Finding a wanted lattice parameter b among crystals of space group Pbam that contain oxygen

Which of 8 crystals of space group Pbam that contain oxygen has a lattice parameter b of 10.6154 Å, within 0.0400 Å? We calculate the lattice parameter b one candidate at a time with SevenNet-l3i5 in SevenNet 0.13.0. The candidates and their mean atomic mass, which is known in advance, are as follows.

| candidate | mean atomic mass (u) |
|---|---|
| Cd2SiO4 | 45.27 |
| BaTa2O6 | 66.14 |
| Pb3O4 | 97.94 |
| Sr2HfO4 | 59.68 |
| Ta2O5 | 63.13 |
| Zn2SnO4 | 44.78 |
| Zn2SiO4 | 31.83 |
| Sr2ZrO4 | 47.21 |

In earlier results for crystals of space group Pbam that contain oxygen, mean atomic mass and lattice parameter b mostly rise together: a higher mean atomic mass tends to mean a larger lattice parameter b.

For Sr2ZrO4, the first candidate, we obtain 10.3315 Å. Too low. We move to Sr2HfO4, whose mean atomic mass is higher at 59.68 u, and get 10.3148 Å. Against expectation, Sr2HfO4 ends up further from the target. The mean atomic mass is only part of the picture, and the search continues. Since the result is below the target, we pick a crystal with a higher mean atomic mass, namely BaTa2O6 (66.14 u). It gives 10.6259 Å. That lies close enough to 10.6154 Å, so this is the crystal the search was meant to find.